We next determine the pressure that gives Al4GaInN6 (P3m1) a mean nearest-neighbour distance of 1.9102 Å, within 0.0020 Å, through a series of PET-OMat-S calculations in UPET 0.3.1. Runs are available at 0, 2.5, 5, 7.5 and 10 GPa and at no other settings.

At 0 GPa, the starting point, the result is 1.9259 Å. The value so far is too high. Since pressure usually brings the atoms closer together, the next run moved to 2.5 GPa, which gave 1.9174 Å. A straight line through the last two runs reaches the target at about 4.6 GPa. The nearest available setting is 5 GPa, which gives 1.9094 Å. This is close enough to 1.9102 Å to satisfy the tolerance, and the search stops at this point.